Here we search for the biaxial strain in the (0001) plane that gives Ta2NbN3 (P-6) a mean nearest-neighbour distance of 2.073 Å, to within 0.002 Å. The calculations are done with PBEsol, using VASP. Before we look for an answer, keep in mind that calculations can only be run at a fixed set of settings, namely -1.5, -0.75, 0, +0.75 and +1.5 %.

The search starts at +0.75 %, where the result is 2.083 Å. The value so far is too high. We know that stretching a crystal usually moves its atoms apart, so the next setting should lie on the side this points to. We try -0.75 %, which gives 2.066 Å. A straight line through the last two runs reaches the target at about -0.13 %. The nearest setting available is 0 %, and it gives 2.074 Å. That result lies within the tolerance, and we can stop here. The search took three runs.

The following table gathers the runs we have just walked through, from first to last.

```json
[
  {"strain (%)": 0.75, "mean nearest-neighbour distance (Å)": 2.083},
  {"strain (%)": -0.75, "mean nearest-neighbour distance (Å)": 2.066},
  {"strain (%)": 0, "mean nearest-neighbour distance (Å)": 2.074}
]
```